### Matching a prescribed substitution energy within a set of bromine-doped crystals that contain sulfur

Which of 9 bromine-doped crystals that contain sulfur has a substitution energy of 0.65 eV, within 0.04 eV? We calculate substitution energy for one candidate at a time, at the PBEsol level with GPAW.

As a starting point, the table below gives the change in volume per atom of each candidate from earlier calculations.

| candidate | crystal structure | defect | change in volume (%) |
|---|---|---|---|
| Mn2SeS | R-3m | Br-doped, cell of 28 atoms | -0.256 |
| TaInS2 | P-6m2 | Br-doped, cell of 36 atoms | 1.543 |
| ZnS | R3m | Br-doped, −1% biaxial strain in the (111) plane, cell of 32 atoms | 2.038 |
| MgZnCdS3 | P3m1 | Br-doped, cell of 24 atoms | 2.352 |
| ZnHgS2 | Cm | Br-doped, cell of 36 atoms | 3.030 |
| Ag2S | Cmcm | Br-doped, −2.4% biaxial strain in the (001) plane, cell of 24 atoms | 0.757 |
| Cu3TeS3Cl | R3m | Br-doped, cell of 32 atoms | 0.693 |
| LiGaS2 | P-3m1 | Br-doped, cell of 36 atoms | 1.807 |
| Sn2SeS3 | Imm2 | Br-doped, cell of 24 atoms | 0.233 |

Within bromine-doped crystals that contain sulfur, previous results link a larger change in volume per atom mostly to a higher substitution energy. The next candidate is chosen with this in mind.

For Br-doped Sn2SeS3, the first candidate, the calculated substitution energy is -0.48 eV.

Next is Br-doped LiGaS2, whose change in volume per atom of 1.807 % is larger. Its result is 0.22 eV.

Next comes Br-doped ZnHgS2, whose change in volume per atom of 3.030 % is closest to the linear estimate of 2.774 %. Its result is 0.65 eV.

This crystal is the one sought, and the search ends after three runs.